Finding the biaxial strain in the (0001) plane that gives CdHgTeS (P3m1) the wanted volume per atom

Target: a volume per atom of 28.596 Å³ for CdHgTeS (P3m1), within 0.030 Å³, to be reached by adjusting the biaxial strain in the (0001) plane. Runs use Stillinger-Weber in LAMMPS. Possible settings: -1.5, -1, -0.5 and 0 % only.

At 0 % the result is 29.114 Å³. Current result too high, and stretching a crystal usually gives it more volume, so the search moves to -1 %. Result: 28.764 Å³. The last two runs give a linear estimate of about -1.48 %. Nearest available: -1.5 %, with 28.590 Å³. The run at -1.5 % gives 28.590 Å³, which meets the target. Total: three runs.

Full run list, in order:

| strain (%) | volume per atom (Å³) |
|---|---|
| 0 | 29.114 |
| -1 | 28.764 |
| -1.5 | 28.590 |